The aim is to determine at which pressure the mean nearest-neighbour distance of TaVN2 (P4/mmm) reaches 2.1105 Å, within 0.0009 Å. This is addressed with calculations at the PET-OMAD-S level in UPET 0.3.1. Calculations are available only at 0, 2.5, 5 and 10 GPa.

Starting at 10 GPa, the calculation gives 2.0978 Å. The value obtained so far is too low. Since pressure usually brings the atoms closer together, the next setting is 5 GPa, which gives 2.1063 Å. A linear estimate from the last two runs places the target at about 2.5 GPa. The run is made at 2.5 GPa, the nearest available setting, and gives 2.1109 Å. This is within the tolerance of the target, and the search ends here.